# Search over share of Ge replaced by Sn for a target density in Si7Ge3C2 (Cm)

This section determines the share of Ge replaced by Sn that gives Si7Ge3C2 (Cm) a density of 4.450 g/cm³, within 0.040 g/cm³, from PBEsol calculations in VASP. The available settings are limited to 0, 33.3, 66.7 and 100 %.

Our starting point is 33.3 %, with a result of 3.830 g/cm³.

Since one run alone does not reveal the direction and the value is too low, we try 0 % next and obtain 3.604 g/cm³.

Since the previous step goes in the wrong direction, we try 100 % on the other side, which yields 4.440 g/cm³.

The search therefore ends after three runs, since the result falls within the tolerance.